Using biaxial strain in the (001) plane to steer CdHgTeS (Pmm2) toward a chosen mean nearest-neighbour distance

This search concerns CdHgTeS (Pmm2): which biaxial strain in the (001) plane gives a mean nearest-neighbour distance of 2.674 Å, within 0.001 Å? Each run is a PET-MAD-S 1.6 calculation in UPET 0.3.1. Only the settings -1, -0.5, 0, +0.5 and +1 % are available, so the search is limited to these values.

We start at 0 % and get 2.671 Å.

Our value is too low, and stretching a crystal usually moves its atoms apart. The search therefore moves to +0.5 %, where we get 2.674 Å. The value lies within the tolerance of the target, so no further runs are needed.